Searching among crystals of space group P3m1 for a particular minimum direct gap

The task: find among 10 crystals of space group P3m1 one whose minimum direct gap is 0.6 eV, within 0.1 eV. I worked through the candidates one at a time with LDA in CP2K 2026.2. Earlier calculations already give the mean nearest-neighbour distance of each candidate, and I have collected them in the table below.

| candidate | mean nearest-neighbour distance (Å) |
|---|---|
| AlGa2Sb3 | 2.626 |
| Mg2ZnCdO4 | 1.984 |
| ZnCdSe2 | 2.472 |
| Al2GaB3P6 | 2.079 |
| Al2GaB3As6 | 2.177 |
| Al3Ga2BN6 | 1.804 |
| AlGa3P4 | 2.340 |
| B3AsP2 | 1.954 |
| Bi5AsTe3Se3 | 2.944 |
| Al2GaB3N6 | 1.649 |

To pick the next candidate, I leaned on a pattern seen in earlier results for crystals of space group P3m1: where the mean nearest-neighbour distance is larger, the minimum direct gap is mostly smaller.

The search opens with B3AsP2, whose minimum direct gap turns out to be 2.7 eV. The result is above the target, so I picked ZnCdSe2, whose mean nearest-neighbour distance is larger at 2.472 Å. It gives 0.6 eV. That value is what I was looking for, so the search ends with this crystal.